### Share of Si replaced by Al and the lattice parameter a of SiGe2 (C2/m)

The search described here concerns the share of Si replaced by Al at which the lattice parameter a of SiGe2 (C2/m) attains 13.19 Å, allowing a deviation of 0.01 Å. It relies on calculations with PBEsol, run in GPAW. The set of permitted settings comprises 0, 8.33, 12.5 and 25 % and nothing beyond these.

An initial calculation at 0 % yields 13.12 Å. Because the initial run employed an extreme setting and its result fell short of the target, the search can continue in one direction only. The setting 8.33 % is taken next and yields 13.13 Å. The last step went in the right direction but not far enough. The next run is therefore made at 12.5 %, further along, and gives 13.19 Å. The result is therefore close enough to the target of 13.19 Å, and the search ends after three runs.